Here the task is to find which number of layers gives Ga2TeSe (P6_3mc) a band gap of 2.01 eV, within 0.05 eV, and HSE06@PBE calculations in GPAW do the work. All crystal structures had been relaxed with r2SCAN+D3(BJ) before these calculations were run. Keep in mind, though, that runs are possible at 1, 2, 3 and 4 layers and nowhere in between.

We start at 2 layers, which gives 1.66 eV. Too low, but one run alone doesn't show the direction, so we try 3 layers next and get 1.28 eV. Wrong direction, so we turn around and try 1 layer, which gives 2.00 eV. That is within the tolerance of the target, so the search stops here.

Below, the runs we just went through are gathered into a single table, kept in the order they were done.

```
layers  band gap (eV)
2                1.66
3                1.28
1                2.00
```